Matching a wanted mean nearest-neighbour distance within crystals with the cubic Laves structure

This search runs through 9 crystals with the cubic Laves structure one by one. It stops at a mean nearest-neighbour distance of 2.864 Å, within 0.007 Å. All calculations use WC in GPAW. The table below gives the known mean atomic mass of each candidate.

| candidate | mean atomic mass (u) |
|---|---|
| CsBi2 | 183.62 |
| CaIr2 | 141.51 |
| YAl2 | 47.62 |
| ZrMo2 | 94.37 |
| Au2Pb | 200.38 |
| YIr2 | 157.78 |
| ZrCo2 | 69.70 |
| LaIr2 | 174.45 |
| SrIr2 | 157.35 |

For crystals with the cubic Laves structure, mean atomic mass and mean nearest-neighbour distance tend to rise together. Earlier results show a higher mean atomic mass mostly paired with a larger mean nearest-neighbour distance. This steers the choice. The first candidate is CaIr2. Its mean nearest-neighbour distance comes out at 2.805 Å. Too low. SrIr2, with a higher mean atomic mass of 157.35 u, comes next. It yields 2.864 Å. The result matches 2.864 Å. This crystal is the answer.